Calculations at the rev-vdW-DF2 level with CP2K were used to find the pressure for which the minimum direct gap of N (Pa-3) equals 6.983 eV to within 0.040 eV. Runs can be performed only at the settings 0, 1.5, 3 and 4.5 GPa, and no intermediate values are accessible.

At 0 GPa, a value of 7.368 eV was obtained.

The first run sat at the edge of the available settings and exceeded the target. The search therefore moved inward to 1.5 GPa, where the result was 6.992 eV.

The deviation from the target of 6.983 eV is smaller than the tolerance, and the search was stopped at this point.